Goal: find one of 13 crystals that contain germanium with a maximum zone-centre phonon frequency without LO shift of 721 cm⁻¹, within 30 cm⁻¹. Candidates are calculated one by one with SevenNet-l3i5 in SevenNet 0.13.0. Earlier calculations provide the mean nearest-neighbour distance for all candidates, as listed here.

\begin{tabular}{lr}
\hline
candidate & mean nearest-neighbour distance (Å) \\
\hline
SiGeO4 (C2) & 1.656 \\
W3MoSi7Ge (Cm) & 2.619 \\
Ta3Si5Ge (C2) & 2.580 \\
Pt4Si3Ge (Pm) & 2.445 \\
NbGe2 (I4/mmm) & 2.804 \\
ZrPtGe (half-Heusler) & 2.689 \\
CoPdGe (P-62m) & 2.432 \\
Ni3PtSi2Ge2 (P4mm) & 2.374 \\
K2Ge2CS (P3m1) & 2.536 \\
SiGe4Sn5 (R3m) & 2.624 \\
Si3Ge (P-4m2) & 2.385 \\
GeSnC14 (P-4m2) & 1.670 \\
MnGeO4 (Cmmm) & 1.910 \\
\hline
\end{tabular}

Among crystals that contain germanium, a larger mean nearest-neighbour distance mostly goes with a lower maximum zone-centre phonon frequency without LO shift. Earlier results show this, and the search uses it. We start with Ni3PtSi2Ge2. It gives 351 cm⁻¹. Below the target, so we move to a smaller mean nearest-neighbour distance. MnGeO4 has 1.910 Å and gives 737 cm⁻¹. This crystal meets the target of 721 cm⁻¹. The search ends here.